Ba2YCu3O8 (P4/mmm): biaxial strain in the (100) plane required for a given volume per atom

We seek the biaxial strain in the (100) plane that brings the volume per atom of Ba2YCu3O8 (P4/mmm) to 12.309 Å³, within 0.010 Å³, using PBEsol calculations in VASP. Restriction: the setting is limited to -0.75, 0, +0.75 and +1.5 %.

First result, at 0 %, is 12.109 Å³.

The value is too low. Given that stretching a crystal usually gives it more volume, the appropriate next setting is +1.5 %. The run with +1.5 % gives 12.307 Å³. That meets the target of 12.309 Å³ within the tolerance, so no further run is needed.